Finding the biaxial strain in the (0001) plane at which ZrHfNbN3 (P-3m1) reaches the wanted in-plane stress

The task is to find the biaxial strain in the (0001) plane at which ZrHfNbN3 (P-3m1) has an in-plane stress of 5.3 GPa, within 1.0 GPa. I use PET-OMat-S calculations in UPET 0.3.1 for it. I can run the calculations at -3, -1.5, +1.5 and +3 % and at no other settings.

My first run is at -1.5 %. It gives -5.1 GPa.

So far the value comes out too low. I choose +1.5 % next because more stretching needs more tensile stress, and it gives 5.6 GPa. It falls within the tolerance, which ends the search after two runs.